## Finding the biaxial strain in the (010) plane that gives La2TiO5 (Pnma) a chosen mean nearest-neighbour distance

What biaxial strain in the (010) plane brings the mean nearest-neighbour distance of La2TiO5 (Pnma) to 2.0833 Å? We accept anything within 0.0009 Å and find it with r2SCAN calculations in VASP. The list of possible settings is short: -2, -1, 0, +1 and +2 %. Nothing outside that list can be run.

The first run is at 0 %, and it gives 2.0741 Å.

The value so far is too low. We know that stretching a crystal usually moves its atoms apart, so the next setting should be on the side this points to. That is +2 %, and it gives 2.0863 Å.

With the target between the results at 0 % and +2 %, the natural next step is +1 %, which gives 2.0816 Å.

The target lies between the results for +1 % and +2 %, which are neighbouring settings, but neither result is within the tolerance. The closest is +1 %, with 2.0816 Å. A straight line between the two results reaches 2.0833 Å at about +1.4 %.

To keep track, this is the full list of runs, in the order they were done.

```
strain (%)	mean nearest-neighbour distance (Å)
0	2.0741
2	2.0863
1	2.0816
```